The goal is a crystal with a minimum direct gap of 2.02 eV. A deviation of up to 0.10 eV is accepted. There are 11 crystals of space group I-42d to choose from. We calculate them one by one with r2SCAN in the unnamed code.

Earlier calculations provide the formation energy for each candidate, as listed in the table.

| candidate | formation energy (eV/atom) |
|---|---|
| In2AsP | -0.383 |
| NaAlS2 | -1.441 |
| ZnSnAs2 | -0.265 |
| Al2GeSe | -0.439 |
| Si2GeN4 | -0.828 |
| CdZnS2 | -0.905 |
| BePbN2 | 0.031 |
| AlAuSe2 | -0.565 |
| MgGeSb2 | -0.137 |
| ZnGeAs2 | -0.232 |
| MgGeAs2 | -0.364 |

Among crystals of space group I-42d, earlier results link a higher formation energy to a smaller minimum direct gap in most cases. This guides the search. For MgGeSb2, the first candidate, the minimum direct gap is 0.69 eV. The result is too low. We turn to a lower formation energy and choose AlAuSe2 (-0.565 eV/atom). It yields 0.62 eV. AlAuSe2 does not follow the rule of thumb. Its result is further from the target. Other factors besides the formation energy must matter. We go on. Since the result is too low, CdZnS2 comes next. Its formation energy of -0.905 eV/atom is lower. The calculation gives 1.98 eV. This crystal meets the target of 2.02 eV. No more candidates need testing.